### Finding a given band gap among crystals of space group C2 that contain oxygen

Which of 13 crystals of space group C2 that contain oxygen comes to a band gap of 0.446 eV, give or take 0.100 eV? To find out, PBE calculations in VASP 6.6.1 are run for one candidate at a time.

Values of the formation energy from earlier calculations are available for all candidates and are shown below.

| candidate | formation energy (eV/atom) |
|---|---|
| LaLuNb2O8 | −3.19 |
| Ti2GeO6 | −2.56 |
| MgSc4HfIn2O12 | −2.81 |
| YScTa2O8 | −3.20 |
| SiSn2PbO8 | −1.56 |
| CdSi2PbO7 | −1.94 |
| TiGe2O6 | −2.09 |
| Li4NbSbO6 | −2.06 |
| Lu2Y2S3O3 | −2.67 |
| LuTaO4 | −3.24 |
| MgSc6HfO12 | −3.30 |
| Li2HfWO6 | −2.57 |
| SrCaZr2Nb4O16 | −2.98 |

The choice is guided by earlier results for crystals of space group C2 that contain oxygen, in which the band gap mostly falls as the formation energy rises.

The search opens with MgSc6HfO12, for which the result is 3.892 eV. The value is too high, which points to a higher formation energy. The next choice, SiSn2PbO8 at −1.56 eV/atom, yields 0.411 eV. The answer is therefore SiSn2PbO8, with 0.411 eV, found in two runs.